Among 13 crystals of three elements, one with a mean nearest-neighbour distance of 2.00 Å, within 0.05 Å, is sought. Candidates are calculated one at a time with rev-vdW-DF2 in Quantum ESPRESSO. The mean atomic mass of each candidate is already known:

```
candidate           mean atomic mass (u)
TiPbCl6 (R3)                          58
B2PN (Amm2)                           17
Al2TeSe (P-6m2)                       65
Hf5Se7S3 (P3m1)                      103
PtMoS4 (P2/m)                         70
ZrSiC2 (P-6m2)                        36
Al2Ge2S5 (P-3m1)                      40
Pb2SeS (P4/nmm)                      131
InAuO2 (P4mm)                         86
BePbF4 (Pnma)                         49
GePbSe2 (I4_1/amd)                   109
ZrWTe4 (P2/m)                        131
Bi3SbTe6 (Cm)                        151
```

The choice is guided by earlier results for crystals of three elements: where the mean atomic mass is higher, the mean nearest-neighbour distance is mostly larger as well. GePbSe2 comes first and gives 2.84 Å. This is too high, so a crystal with a lower mean atomic mass comes next: ZrSiC2, with 36 u. It gives 2.00 Å. The result is within the tolerance, and this crystal is the one sought.